Dependence of the in-plane stress of Ta2VC3 (Immm) on biaxial strain in the (001) plane

The aim is to find the biaxial strain in the (001) plane for which Ta2VC3 (Immm) has an in-plane stress of 8.130 GPa, to within 2.000 GPa. Calculations with r2SCAN, carried out in VASP 6.6.1, serve this purpose. Calculations can be performed only at the following settings: -2.4, -1.2, +1.2 and +2.4 %.

The starting point is -1.2 %, which gives -8.566 GPa.

The result so far is too low. The relation that more stretching needs more tensile stress determines the side on which the search continues, and the calculation at +2.4 % yields 15.061 GPa.

The last two runs, joined by a straight line, indicate the target at roughly +1.3 %. The closest setting that can be used is +1.2 %, where the result is 7.864 GPa.

The result is therefore close enough to the target of 8.130 GPa, and the search ends after three runs.